The objective is a mean nearest-neighbour distance of 2.272 Å for W2MoO9 (Cmmm), to within 0.020 Å, by adjusting the share of O replaced by S. Each run is a PBEsol calculation in VASP. Only the following settings can be evaluated: 0, 33.3, 66.7, 88.9 and 100 %.

The starting point is 66.7 %. The result there is 2.114 Å. The result lies below the target. To establish the direction, a second run is carried out at 100 %, which yields 2.319 Å.

Using a linear estimate from the last two runs, the target lies at about 92 %. The nearest available setting, 88.9 %, gives 2.265 Å. The result agrees with the target of 2.272 Å within the tolerance, so no further runs are needed.

A summary of the runs, arranged in the order in which they were made, is given in the following table.

\begin{tabular}{lr}
\hline
share replaced (\%) & mean nearest-neighbour distance (Å) \\
\hline
66.7 & 2.114 \\
100 & 2.319 \\
88.9 & 2.265 \\
\hline
\end{tabular}